The density across crystals of two elements and the search for a desired value

The question is which of 10 crystals of two elements has a density of 19.9 g/cm³, to within 0.2 g/cm³. The density is calculated for one candidate at a time with tblite 0.8.0 at the GFN1-xTB level.

The following table lists the known mean atomic mass of all candidates.

| candidate | mean atomic mass (u) |
|---|---|
| Si7Sn (Pmm2) | 39.41 |
| Ge4Sn (I-4m2) | 81.85 |
| Si4Ge (Cm) | 36.99 |
| SiSn (Ama2) | 73.40 |
| Ge7C (Amm2) | 65.05 |
| Si9Sn7 (R3m) | 67.73 |
| Nb15Ga (Pm-3m) | 91.46 |
| Si5C3 (C2/c) | 22.06 |
| NiIr11 (P-6m2) | 181.09 |
| Ag2Cl3 (R-3c) | 64.42 |

Among crystals of two elements, a higher mean atomic mass has generally gone together with a higher density in earlier results. The search makes use of this.

1. The calculation for Ge4Sn, the first candidate, yields 5.3 g/cm³.
2. To raise the result, a candidate with a higher mean atomic mass is needed, and NiIr11 (181.09 u) is calculated next, giving 19.8 g/cm³.

This is the crystal that was sought, and the search ends after two runs.